Which of 10 crystals that contain indium gives a minimum direct gap of 0.232 eV? We accept results within 0.040 eV. Calculations use PBEsol+D3(BJ) in GPAW, one candidate at a time. For each candidate, the formation energy is known from earlier calculations. The table lists these values.

| candidate | structure | formation energy (eV/atom) |
|---|---|---|
| GaInN2 | P3m1 | -0.27 |
| AlGa2InP4 | P-4m2 | -0.33 |
| GaInP2 | P3m1 | -0.22 |
| RbCaInP2 | P-4m2 | -0.50 |
| Al2InAsP2 | I-4m2 | -0.34 |
| In2AsP | Pmn2_1 | -0.14 |
| GaInS2 | R3m | -0.65 |
| AlInCu2O4 | P2/m | -1.55 |
| In3AsP2 | P3m1 | -0.15 |
| NaInSe2 | R-3m | -0.82 |

We pick candidates using earlier results for crystals that contain indium. In that group, a higher formation energy mostly means a smaller minimum direct gap.

1. For AlGa2InP4, the first candidate, we get 1.339 eV.
2. Since the value is too high, we look for a higher formation energy. In3AsP2 has -0.15 eV/atom. It gives 0.319 eV.
3. This is too high. So we pick a crystal with a higher formation energy: In2AsP, at -0.14 eV/atom. It gives 0.217 eV.

The result is close enough to the target. So this crystal is the one we wanted.